Task: find the biaxial strain in the (0001) plane at which the volume per atom of Si2Ge3 (R3m) reaches 20.983 Å³, within 0.040 Å³. Calculations use Tersoff in LAMMPS. Only -2.4, -1.6, -0.8 and 0 % are available as settings for the runs.

Run 1 at 0 %: 21.537 Å³. Status: the value is too high. It is known that stretching a crystal usually gives it more volume. Setting -0.8 % lies on the side this indicates, and its result is 21.271 Å³. A straight line through the two latest points meets the target near -1.67 %, so -1.6 % is chosen. Result: 21.010 Å³. The search ends here, since the result is close enough to the target. Total: three runs.